**Locating the share of Al replaced by In that yields a desired formation energy for Al2O3 (R-3c)**

The aim is a formation energy of -2.86 eV/atom (tolerance 0.08 eV/atom) for Al2O3 (R-3c), to be reached by varying the share of Al replaced by In. Calculations use PBEsol in the unnamed plane-wave code. No setting other than 0, 25, 50, 75 and 100 % can be sampled.

At 50 %, the initial calculation yields -2.32 eV/atom. Too high, but a single point leaves the direction open, so a second run follows at 75 %. It yields -1.95 eV/atom. Drawing a straight line through the last two results points to about 14 %. The run at 25 %, closest to this, gives -2.68 eV/atom. Right direction, insufficient step: we continue to 0 % and obtain -3.10 eV/atom. The search ends without a matching setting. Adjacent settings 0 % and 25 % bracket the target of -2.86 eV/atom, yet both miss the tolerance. The nearer result belongs to 25 % (-2.68 eV/atom), and interpolation gives an estimate of about 14 %.